### Density of states near the Fermi level among crystals of space group P4/mmm

We have 12 crystals of space group P4/mmm. We want one whose density of states near the Fermi level is 0.826 states/eV per atom, give or take 0.040 states/eV per atom. Candidates are calculated one by one with PBE in SIESTA.

From earlier calculations we have the mean nearest-neighbour distance of all candidates. The table lists them.

| candidate | mean nearest-neighbour distance (Å) |
|---|---|
| MgTi | 2.92 |
| BeFeNi2 | 2.31 |
| Mn2ZnCd | 2.71 |
| Cd7Ge | 3.13 |
| NiRuSi4 | 2.39 |
| TiAl | 2.82 |
| Sr2TiTaO6 | 2.15 |
| Co2NiIr | 2.52 |
| ZrNbCN | 2.26 |
| Ti2AuPt | 2.80 |
| Al2NiRu | 2.56 |
| NaPbO2 | 2.32 |

Among crystals of space group P4/mmm, a larger mean nearest-neighbour distance mostly goes with a higher density of states near the Fermi level. We use this to choose the next candidate.

1. Start with ZrNbCN. The calculated density of states near the Fermi level is 0.372 states/eV per atom.
2. Too low. The next candidate should have a larger mean nearest-neighbour distance. We take Al2NiRu (2.56 Å), which gives 0.357 states/eV per atom.
3. This goes the wrong way. Al2NiRu breaks the rule of thumb, which shows that the mean nearest-neighbour distance alone does not decide. The search continues. A larger mean nearest-neighbour distance should bring the value up. So we try MgTi, at 2.92 Å. The result is 1.006 states/eV per atom.
4. Drawing a straight line through the last two results suggests a mean nearest-neighbour distance of about 2.82 Å. Next is TiAl, which comes nearest with 2.82 Å. It returns 0.912 states/eV per atom.
5. The last two results, joined by a straight line, point to a mean nearest-neighbour distance of roughly 2.73 Å. Next: Mn2ZnCd (2.71 Å), result 0.833 states/eV per atom.

The search ends here. This crystal is the one.